Among 10 crystals of space group Imm2, a crystal is sought whose minimum direct gap equals 1.2 eV, within 0.1 eV. Each candidate is calculated in turn with AM05 in Quantum ESPRESSO. The geometries come from an earlier relaxation with r2SCAN. Known values of the mean atomic mass for all candidates appear in the table below.

```
candidate   mean atomic mass (u)
Si3Sn2O10                   32.1
Zn3CdHgSe5                  90.4
Si3Ge2O10                   26.0
GaIn2SbP2                   80.5
BaGe6N8                     45.7
CaGe6N8                     39.2
P3N5                        20.4
BaSrZr2O6                   50.3
Zn5TeSeS3                   63.0
SrGe6N8                     42.4
```

For crystals of space group Imm2, earlier results indicate that the minimum direct gap is mostly smaller where the mean atomic mass is higher. This trend guides the choice.

For the first candidate, Zn3CdHgSe5, the minimum direct gap comes out as 0.4 eV. The value is below the target. Moving to a lower mean atomic mass, the search turns to GaIn2SbP2 (80.5 u), which gives 0.2 eV. For GaIn2SbP2, the result departs from the target instead of approaching it, so the mean atomic mass alone does not decide the outcome. The search goes on. Because the last result is too low, BaSrZr2O6 is chosen next for its lower mean atomic mass, 50.3 u. It yields 3.5 eV. From a straight line through the two latest points, a mean atomic mass of about 71.3 u is expected to meet the target. Next comes Zn5TeSeS3, whose mean atomic mass of 63.0 u is the closest available, with a result of 1.1 eV. The target is met by Zn5TeSeS3, which gives 1.1 eV. In total, four runs were needed.